**Tuning the strain normal to the plane of Cd4TeSe2S (P3m1) by biaxial strain in the (0001) plane**

Target: a strain normal to the plane of -0.4 % for Cd4TeSe2S (P3m1), within 0.1 %. Setting varied: biaxial strain in the (0001) plane. Method: r2SCAN in GPAW 26.7.0. Keep in mind that the calculations are available at -1, -0.5, +0.5 and +1 % and at no other settings.

A first calculation at +1 % returns -0.9 %. At this point the result is too low. It is known that a crystal that is stretched in a plane usually gets thinner across it. Following that, the next run uses +0.5 %, and the value there is -0.4 %. This falls inside the tolerance, so no further runs are needed. In total the search took two runs.